### Which biaxial strain in the (010) plane gives Ti4AlSi3 (Pm) the wanted mean nearest-neighbour distance

For Ti4AlSi3 (Pm), the biaxial strain in the (010) plane is varied until the mean nearest-neighbour distance comes within 0.001 Å of 2.493 Å. All runs use r2SCAN in VASP. Only -2.4, -1.6, -0.8 and 0 % can be used as settings.

At -1.6 %, the first result is 2.489 Å. A value that is too low calls for a change of setting. It is known that stretching a crystal usually moves its atoms apart. This points to -0.8 %. With -0.8 %, the value is 2.493 Å. This is within the tolerance of the target. The search ends.